At what biaxial strain in the (0001) plane is the maximum atomic spin moment of ZrMn2Ru4Mo (R-3m) 3.38 μB, to within 0.01 μB? We find out with PBEsol calculations in VASP. Runs are possible only at -1.5, -0.75, 0, +0.75 and +1.5 %.

We start at +1.5 % and get 3.40 μB. The first run sits at an end of the available range, and its value is too high. This leaves settings on one side only. The next run uses +0.75 % and gives 3.38 μB. The value falls within the tolerance. No further run is needed.